The aim was to find, among 10 crystals of space group P4/mmm that contain nitrogen, one whose elastic constant C33 is 579 GPa to within 10 GPa, calculating candidates one after another with PBEsol in the unnamed plane-wave code.

From earlier calculations, the candidates have the following values of formation energy.

```
candidate  formation energy (eV/atom)
Sr6GeSN2                      −0.8622
HfTiN2                        −1.8608
ZrTi2VN4                      −1.6624
Ti4CN3                        −1.6943
MgZr2BrN3                     −1.4382
ZrHfV2N4                      −1.4128
YInN2                         −0.7972
HfCrCN                        −0.7491
ZrHf2NbN4                     −1.7114
Sc2GaN3                       −1.3722
```

Among crystals of space group P4/mmm that contain nitrogen, a higher formation energy has mostly gone with a lower elastic constant C33 in earlier results, and this guides which candidate to try.

1. The first candidate is ZrHf2NbN4, whose elastic constant C33 comes out as 616 GPa.
2. The result exceeds the target, so the next choice was ZrTi2VN4, with its higher formation energy of −1.6624 eV/atom. It gives 582 GPa.

That is close enough to the target, 579 GPa, and the search ends with this crystal after two runs.